**Dependence of the band gap of SrSe (rock salt) on the share of Sr replaced by Ca**

Which share of Sr replaced by Ca brings the band gap of SrSe (rock salt) to 1.92 eV, within 0.01 eV, was established by successive PBEsol calculations with Elk 10.4.9. Calculations are available only at 0, 25, 75 and 100 %, so the search is confined to these settings.

The search begins at 100 %, where the value is 1.88 eV.

With the first run placed at one end of the range of settings and its result too low, the remaining candidates all lay on one side, and the following run, at 25 %, gave 2.01 eV.

From the last two runs, a linear estimate puts the target at roughly 77 %. The closest setting that can be used is 75 %, where the value is 1.92 eV.

This lies within the tolerance, and the search ended there.